This entry searches 9 crystals that contain cadmium for a minimum direct gap of 0.757 eV within 0.050 eV. Each candidate is calculated in turn with PBE in Quantum ESPRESSO 7.5.

Earlier calculations give the formation energy of each candidate, listed below.

```
candidate    structure  formation energy (eV/atom)
MgZn2Cd2Te5        R3m                     −0.5340
Mg4CdSe5         I-4m2                     −1.1223
CdPb3S4           R-3m                     −0.5352
ZnCd3Te4         P-43m                     −0.4464
Mg3Cd2TeS4         R3m                     −1.0176
MgCdTe2          P-4m2                     −0.6625
MgZn2CdSe4       P-42m                     −0.8053
ZnBe10CdO12         P1                     −2.3585
Zn3Cd2S5           R3m                     −0.7167
```

In earlier results for crystals that contain cadmium, those whose formation energy is higher mostly have a smaller minimum direct gap. The selection follows this rule, restricted to crystals that contain cadmium.

A first calculation for ZnBe10CdO12 yields 3.255 eV.

Too high: the search moves to a higher formation energy, choosing MgCdTe2 (−0.6625 eV/atom). The result is 1.371 eV.

Above target, so a higher formation energy is needed. MgZn2Cd2Te5, at −0.5340 eV/atom, gives 0.781 eV.

This crystal is the one sought, and the search ends after three runs.